Task: among 10 crystals of three elements, find one with a maximum zone-centre phonon frequency without LO shift of 490.71 cm⁻¹ to within 10.00 cm⁻¹. Candidates are calculated one after another with MACE-MPA-0 in MACE 0.3.16.

From earlier calculations we already know the volume per atom for every candidate. Here they are:

\begin{tabular}{lr}
\hline
candidate & volume per atom (Å³) \\
\hline
Co3Bi2Te2 (C2/m) & 22.890 \\
TiNiGe (P4/nmm) & 14.161 \\
ZrTiGe (P-62m) & 17.989 \\
Mo3Si4Ge2 (Fmm2) & 14.130 \\
Ga5AsP4 (R3m) & 21.409 \\
Lu2BiAs (P4/nmm) & 29.762 \\
GaIn2Sb3 (Cm) & 33.899 \\
LiPO2 (R-3m) & 9.694 \\
CsRbCl2 (P-3m1) & 39.953 \\
FeNiB (Amm2) & 8.974 \\
\hline
\end{tabular}

Earlier results for crystals of three elements show that those with a larger volume per atom mostly have a lower maximum zone-centre phonon frequency without LO shift, which helps pick the next candidate.

1. ZrTiGe goes first and gives 274.65 cm⁻¹.
2. Below target. Next is LiPO2, with a smaller volume per atom (9.694 Å³). Result: 496.06 cm⁻¹.

That settles it: this is the crystal we were looking for.